**A numerical search through films that contain beryllium for a wanted minimum direct gap**

Which of 8 films that contain beryllium has a minimum direct gap of 1.6 eV, within 0.2 eV? I calculate the minimum direct gap candidate by candidate with PBEsol in VASP 6.6.1.

From earlier calculations I already have the mean nearest-neighbour distance for every candidate:

```
candidate,crystal structure,film,mean nearest-neighbour distance (Å)
BeSe(110),zinc blende,7.3 Å,2.171
Be3Te2O(110),–,"12 Å, O at the surface",2.065
BeF2(10-11),P6_222,13.3 Å,1.518
Mg2BeSi3N6(110),–,"10 Å, Be at the surface",1.764
BeCd4Te3Se2(010),Cm,8.6 Å,2.518
BeO(001),P4_2/mnm,12.1 Å,1.592
MgBeHgS3(11-20),P3m1,7.7 Å,2.239
Be3Te2S(110),–,"12 Å, S at the surface",2.257
```

I guide the choice by a trend seen in earlier results for films that contain beryllium: those with a larger mean nearest-neighbour distance mostly have a smaller minimum direct gap.

1. For the first candidate, BeF2(10-11), the result is 6.1 eV.
2. Too high. The next candidate has a larger mean nearest-neighbour distance: Be3Te2S(110) (2.257 Å). The result is 1.8 eV.

That matches the target of 1.6 eV within the tolerance, and I stop after two runs.